Matching a target band gap within a set of crystals of four elements

In this example we have 10 crystals of four elements and want to find one whose band gap is 0.996 eV, within 0.200 eV. The band gap is calculated for one candidate at a time, using HSE06@PBE in GPAW. For these calculations we started from crystal structures that had been relaxed with PBEsol.

For each candidate the mean atomic mass is known in advance, as the following table shows.

| candidate | mean atomic mass (u) |
|---|---|
| Ga5InAs2P4 (Cm) | 61 |
| Zr2ZnPbS6 (Pmm2) | 65 |
| Mg6TeSeO12 (R-3) | 27 |
| CsNaGeF6 (F-43m) | 38 |
| Na4IrRuO6 (C2) | 40 |
| Al2GaInSb4 (Pmm2) | 91 |
| AlInBN3 (Cm) | 32 |
| Li4YSbO6 (C2) | 28 |
| GaBSeO2 (Ima2) | 38 |
| AlAuAsBr (Cc) | 95 |

For crystals of four elements, earlier results suggest that a higher mean atomic mass usually goes together with a smaller band gap. This gives us a useful hint about which candidate to try next.

The first candidate is GaBSeO2, and the calculation gives a band gap of 1.742 eV. This is too high, so we next try a crystal with a higher mean atomic mass: Na4IrRuO6, whose mean atomic mass is 40 u. It gives 0.925 eV. This crystal therefore meets the target of 0.996 eV within the tolerance, and the search stops after two runs.